### ScAlInN3 (P3m1): finding the biaxial strain in the (0001) plane that gives a target volume per atom

The aim is to find the biaxial strain in the (0001) plane at which the volume per atom of ScAlInN3 (P3m1) reaches 10.895 Å³, within 0.020 Å³. Calculations with WC in Quantum ESPRESSO 7.5 are used to answer this. Runs can be performed at -1, -0.5, 0, +0.5 and +1 %, and at no settings in between.

Starting from 0 %, the first result is 10.725 Å³. At this point the result is too low. It is known that stretching a crystal usually gives it more volume. This points the search toward +1 %, where the value is 10.891 Å³. That value is close enough to the target of 10.895 Å³, and no further runs are needed.